Which of the 15 crystals that contain gallium has a minimum direct gap of 0.58 eV? A result within 0.06 eV is accepted, and the minimum direct gap is obtained for each candidate separately from PW91 calculations in GPAW.

Earlier calculations give the mean nearest-neighbour distance of the candidates, which is tabulated below.

```
candidate	mean nearest-neighbour distance (Å)
GaBP2 (P-4m2)	2.1581
Ga2CdO4 (spinel)	2.0611
GaIn3AsP3 (Pmm2)	2.5095
ScGaN2 (R-3m)	2.1868
AlGa2As3 (P3m1)	2.4865
GaN (NiAs type)	2.1599
GaInP2 (P-4m2)	2.4556
GaP (wurtzite)	2.3956
Ga2AsP (R3m)	2.4236
GaAlAs2 (R3m)	2.4840
AlGaCu2O4 (P-3m1)	1.9055
GaP (R-3m)	2.3198
Al2GaInP4 (P3m1)	2.4104
GaAlP2 (R3m)	2.3859
AlGaSbAs (R3m)	2.5444
```

Earlier results for crystals that contain gallium show a tendency for a larger mean nearest-neighbour distance to go with a smaller minimum direct gap, and this tendency guides the search.

A first calculation is made for AlGa2As3, giving 0.50 eV.

This is too low, so a crystal with a smaller mean nearest-neighbour distance is taken next: GaInP2, whose mean nearest-neighbour distance is 2.4556 Å. It gives 0.72 eV.

The value lies above the target. A candidate with a larger mean nearest-neighbour distance is therefore needed, and GaAlAs2, with 2.4840 Å, is calculated, giving 0.66 eV.

On the basis of the results obtained and the rule used to guide the search, the required crystal is expected to have a mean nearest-neighbour distance between 2.4840 Å and 2.4865 Å. None of the candidates not yet calculated falls within this interval. The closest value found is that of AlGa2As3, 0.50 eV, and the search is therefore ended after three runs.